To find the strain along [0001] under uniaxial stress giving InGaZnO4 (R3m) a minimum direct gap of 1.132 eV (tolerance 0.007 eV), a series of PBEsol calculations was run in CP2K 2026.2. Runs are limited to -4.5, -3, -1.5 and 0 %.

Run 1 at 0 % gives 1.034 eV.

The first run used a setting at one end of the range, and its result was too low. Only settings on one side of it remain, so −1.5 % is run next. It gives 1.082 eV.

A linear estimate from the last two points puts the target near −3.1 %. The run at −3 %, the closest available setting, gives 1.127 eV.

This meets the target of 1.132 eV within the tolerance, and the search stops here.